We're looking among 10 crystals of space group P6_3/mmc for one with a volume per atom of 21.187 Å³, give or take 0.700 Å³. Each candidate is calculated with PET-OMat-S+D3(BJ) in UPET, one after the other. The table gives the mean atomic mass for each candidate, which we have already.

```
candidate  mean atomic mass (u)
AlS                        29.5
AlAgO2                     41.7
CsVBr3                     84.7
SrAgAs                     90.1
CsHgSb                    151.8
InS                        73.4
InAgO2                     63.7
YAlSe3                     70.6
GaS                        50.9
ScN                        29.5
```

For crystals of space group P6_3/mmc, the mean atomic mass and the volume per atom have mostly risen together in earlier results: a higher mean atomic mass, a larger volume per atom. That tells us where to look next. We start with SrAgAs, and its volume per atom comes out at 24.178 Å³. Since that's too high, we look for a lower mean atomic mass. For InS the mean atomic mass is 73.4 u, and the result is 26.324 Å³. The rule of thumb doesn't hold for InS: the result got further from the target, so other things matter besides the mean atomic mass. We're over the target, so the next candidate should have a lower mean atomic mass. GaS has 50.9 u, and it comes out at 21.463 Å³. That meets the target of 21.187 Å³ within the tolerance, so this crystal is the answer. The search took three runs.